To find a crystal among 14 crystals of space group Immm with an effective hole mass of 0.42 mₑ (within 0.05 mₑ), I calculated candidates one at a time using LDA in VASP 6.6.1.

From earlier calculations, the band gap of each candidate is already known:

| candidate | band gap (eV) |
|---|---|
| CaMg4O5 | 4.4 |
| AlGa2N3 | 1.4 |
| Sc3Al2N5 | 0.3 |
| Hf3GeO8 | 2.2 |
| SiGe3O8 | 2.6 |
| Mg4ZnO5 | 3.5 |
| Hf2SiSnO8 | 2.1 |
| Zr2GeSnO8 | 1.8 |
| Hf2GeSnO8 | 2.1 |
| Sc4InN5 | 0.5 |
| Sc3In2N5 | 0.9 |
| Sc6GaInN8 | 0.5 |
| SiGeSn2O8 | 1.7 |
| SiGe2SnO8 | 2.1 |

Going by earlier results for crystals of space group Immm, those with a larger band gap mostly have a larger effective hole mass. This guides which one to try. I began with CaMg4O5 and got an effective hole mass of 0.81 mₑ. With the last result too high, Mg4ZnO5 follows (band gap 3.5 eV, which is smaller), and it gives 2.09 mₑ. Against expectation, Mg4ZnO5 lands further from the target, which shows that band gap isn't the only factor. To bring the value down, Sc3Al2N5 is next, as its band gap is smaller (0.3 eV). The result is 0.40 mₑ. This crystal matches 0.42 mₑ within tolerance, which ends the search.